Selection of a crystal with a given band gap from a set of crystals of four elements

Among 10 crystals of four elements, the one with a band gap of 5.32 eV, within 0.10 eV, is sought. The band gap is calculated for one candidate at a time with PBE+D3 in Quantum ESPRESSO 7.5. The structures used here were obtained from a previous relaxation with PBE.

The candidates are listed below together with their mean atomic masses, which are known in advance.

| candidate | mean atomic mass (u) |
|---|---|
| LiSiNO (Pca2_1) | 16.26 |
| NaAgIBr (R3m) | 84.42 |
| AlIn4SbP4 (Cm) | 73.19 |
| Cs2CdHgF6 (Fm-3m) | 69.28 |
| Ca3Ag3BiP2 (P-6) | 79.42 |
| Zn2Al3GaO8 (R-3m) | 29.24 |
| ZnHgSeS (P3m1) | 94.25 |
| Cu2ZnSnS4 (I-42m) | 54.93 |
| GaIn2Sb2P (Imm2) | 95.64 |
| Na6BiSbO8 (P2) | 37.29 |

The choice of the next candidate was guided by earlier results for crystals of four elements, according to which the band gap mostly falls as the mean atomic mass rises.

The first candidate is Cu2ZnSnS4, for which a band gap of 0.00 eV is obtained.

With the result below the target, LiSiNO is selected next for its lower mean atomic mass of 16.26 u. This yields 5.32 eV.

As this value lies within the tolerance of the target, the search among the crystals was concluded with this candidate.